### Search over biaxial strain in the (0001) plane for a wanted mean nearest-neighbour distance of As (R-3m)

The biaxial strain in the (0001) plane at which the mean nearest-neighbour distance of As (R-3m) reaches 2.571 Å, within 0.003 Å, was determined by calculations with rev-vdW-DF2 in VASP. Calculations are restricted to the settings -2.4, -1.2, 0, +1.2 and +2.4 %, and no others can be run.

The search was started at 0 %, where 2.557 Å was obtained.

It is known that stretching a crystal usually moves its atoms apart. With the current value too low, the search was therefore moved to +1.2 %, where 2.571 Å was found. This lies within the tolerance, and the search was stopped after two runs.